For WMoC (Pnc2), which strain along [100] under uniaxial stress gives a density of 13.159 g/cm³, within 0.009 g/cm³? I find out by running PBEsol calculations in VASP. I can only run the calculations at 0, +1, +2 and +3 %, so the answer must be picked from these settings.

My first run, at +3 %, gives 12.991 g/cm³.

The current result is too low. I use the fact that stretching a crystal usually lowers its density to choose the side, and run +1 %. The result is 13.106 g/cm³.

A straight line through the last two runs reaches the target at about +0.1 %. The nearest setting available is 0 %, and it gives 13.162 g/cm³.

That is close enough to 13.159 g/cm³, and the search ends.